**Finding a crystal with a given maximum zone-centre phonon frequency without LO shift among crystals of space group P6_3/mmc**

Here the question is which of 10 crystals of space group P6_3/mmc reaches a maximum zone-centre phonon frequency without LO shift of 433.49 cm⁻¹ within 30.00 cm⁻¹, answered by calculating one candidate at a time with LDA in CP2K 2026.2. The mean nearest-neighbour distance of each candidate, known from earlier calculations, is listed in the following table.

| candidate | mean nearest-neighbour distance (Å) |
|---|---|
| BN | 1.4374 |
| BAs | 1.9264 |
| AlP | 2.3268 |
| BSb | 2.1213 |
| InSe | 2.6280 |
| AlCuO2 | 1.8580 |
| InS | 2.5034 |
| CrSe2 | 2.3872 |
| Ge | 2.4159 |
| BP | 1.8351 |

For crystals of space group P6_3/mmc, earlier results indicate that the maximum zone-centre phonon frequency without LO shift is mostly lower where the mean nearest-neighbour distance is larger. This relation was used to choose candidates.

1. For BAs, the first candidate, the result is 849.69 cm⁻¹.
2. As the value is above the target, AlP is chosen next for its larger mean nearest-neighbour distance of 2.3268 Å, and it gives 468.63 cm⁻¹.
3. A straight line through the last two results puts the target at a mean nearest-neighbour distance of about 2.3637 Å. Of the remaining candidates, CrSe2 comes nearest (2.3872 Å) and gives 414.12 cm⁻¹.

Because this result lies within the tolerance, this crystal is the one sought, identified after three runs.